For PbAs2S4 (Pnma), which pressure gives a minimum direct gap of 0.794 eV, within 0.006 eV? Each run is an LDA calculation in PySCF. The atomic positions and cells were relaxed with PBE before this step. The calculations can be done at 0, 1.5, 3 and 6 GPa and at no other setting.

Start at 0 GPa. Result: 0.857 eV. The first run used a setting at one end of the range. Its result was too high. Only settings on one side remain. The next run uses 1.5 GPa and gives 0.807 eV. The value moved toward the target but did not reach it. A run further on, at 3 GPa, gives 0.776 eV. No setting meets the tolerance. 1.5 GPa and 3 GPa are neighbouring settings. The target 0.794 eV lies between their results, but neither result is close enough. The closer one is 1.5 GPa, with 0.807 eV. A straight line between the two results reaches the target at about 2.1 GPa.